This search asks which of 10 crystals of three elements has a mean nearest-neighbour distance of 3.890 Å to within 0.010 Å. Candidates are calculated one by one with PBE, using ABINIT.

Each candidate's mean atomic mass is available in advance, as listed below.

```json
[
  {"candidate": "Rb2KBi", "structure": "F-43m", "mean atomic mass (u)": 105},
  {"candidate": "Zr3SnC4", "structure": "P-43m", "mean atomic mass (u)": 55},
  {"candidate": "Ga2AsP", "structure": "P3m1", "mean atomic mass (u)": 61},
  {"candidate": "MgCd2S3", "structure": "P6_3mc", "mean atomic mass (u)": 58},
  {"candidate": "Mg3ZnSe4", "structure": "Cm", "mean atomic mass (u)": 57},
  {"candidate": "CuAsS2", "structure": "P3m1", "mean atomic mass (u)": 51},
  {"candidate": "AlAgSe2", "structure": "I-42d", "mean atomic mass (u)": 73},
  {"candidate": "AlGa2P3", "structure": "I-4m2", "mean atomic mass (u)": 43},
  {"candidate": "ScInN2", "structure": "P-4m2", "mean atomic mass (u)": 47},
  {"candidate": "HfTi3C4", "structure": "Pm-3m", "mean atomic mass (u)": 46}
]
```

Earlier results for crystals of three elements show that those with a higher mean atomic mass mostly have a larger mean nearest-neighbour distance. This guides the choice of candidates. Our first choice is CuAsS2, with a result of 2.342 Å. Too low, so we pick a higher mean atomic mass. For Rb2KBi, with 105 u, we get 3.890 Å. The search ends here, since this crystal is the one sought.